In this section I look among 11 crystals of space group R3m for one whose maximum zone-centre phonon frequency without LO shift is 265.71 cm⁻¹, to within 9.00 cm⁻¹. Each candidate was calculated in turn with PBE, using the unnamed code.

From earlier calculations, the mean nearest-neighbour distance of each candidate is already known. I list these values in the following table.

<table>
<tr><th>candidate</th><th>mean nearest-neighbour distance (Å)</th></tr>
<tr><td>Cd2TeSe</td><td>2.730</td></tr>
<tr><td>TaNbSiC</td><td>2.326</td></tr>
<tr><td>LiZrS2</td><td>2.616</td></tr>
<tr><td>ZnHg3Se3S</td><td>2.517</td></tr>
<tr><td>Al2In2Sb3As</td><td>2.674</td></tr>
<tr><td>SnPbTeS</td><td>3.018</td></tr>
<tr><td>MgCdSe2</td><td>2.619</td></tr>
<tr><td>NbAu3Se3S</td><td>2.475</td></tr>
<tr><td>SiGe</td><td>2.421</td></tr>
<tr><td>Bi5Sb3</td><td>3.037</td></tr>
<tr><td>CdHgS2</td><td>2.575</td></tr>
</table>

For crystals of space group R3m, previous results indicate that the maximum zone-centre phonon frequency without LO shift is mostly lower when the mean nearest-neighbour distance is larger. This tells me which candidate to take next.

For Bi5Sb3, the first candidate, I obtain 125.81 cm⁻¹.

Too low. The next choice is therefore Cd2TeSe, with a smaller mean nearest-neighbour distance of 2.730 Å. Its result is 163.13 cm⁻¹.

As the value is too low, I went on to CdHgS2, whose mean nearest-neighbour distance of 2.575 Å is smaller. The calculation gives 273.79 cm⁻¹.

This is the crystal I was looking for, so the search ends here, after three runs.